Target: a maximum zone-centre phonon frequency without LO shift of 554 cm⁻¹, within 20 cm⁻¹, for one of 12 crystals that contain niobium. Calculations are done one at a time with PET-MAD-S 1.6 in UPET 0.3.1. Listed here: volume per atom for every candidate, taken from earlier calculations.

```
candidate  structure  volume per atom (Å³)
NbCu5         P6_322                 12.72
NbW3            Cmmm                 16.45
TaNb7         I4/mmm                 18.23
Hf3Nb2C5      I4/mmm                 11.89
Nb6AsP5           Cm                 16.24
TiNbN2           R3m                 12.56
ZrTaNb2N4        R3m                 11.16
HfNb2V2N5        R3m                 10.18
NbTlSi2       P6_3mc                 19.93
Ti2NbN3        P-3m1                  9.93
NbMo3           Cmmm                 16.28
TiTa2NbC4       C2/m                 10.91
```

Guide for the choice: in earlier results for crystals that contain niobium, a larger volume per atom mostly comes with a lower maximum zone-centre phonon frequency without LO shift.

Run 1 is TiTa2NbC4. Result: 670 cm⁻¹. To bring the value down, NbCu5 is chosen (volume per atom 12.72 Å³, larger). Result: 247 cm⁻¹. On a linear estimate, the required volume per atom is about 11.41 Å³. The nearest remaining crystal, ZrTaNb2N4 with 11.16 Å³, gives 567 cm⁻¹. Close enough to 554 cm⁻¹, so this crystal is the answer. Stopped after three runs.